The question is at which biaxial strain in the (001) plane the in-plane stress of Cs3KAg2Sb2 (Pm) reaches 0.149 GPa, within 0.030 GPa. We answer it with PBE calculations in VASP 6.6.1. For this question, the choice is limited to -3, -1.5, +1.5 and +3 %, since those are the only settings at which runs are possible.

The first run, at −3 %, gives −0.347 GPa.
At this point the result is too low. It is known that more stretching needs more tensile stress. Following that, the next run uses −1.5 %, and the value there is −0.172 GPa.
Fitting a straight line to the last two runs gives about +1.3 %. The nearest available setting, +1.5 %, yields 0.163 GPa.
This is acceptably close to the target of 0.149 GPa, so the search is complete.

For reference, every run is collected in the following table in the order it was carried out.

```
strain (%)  in-plane stress (GPa)
−3                         −0.347
−1.5                       −0.172
1.5                         0.163
```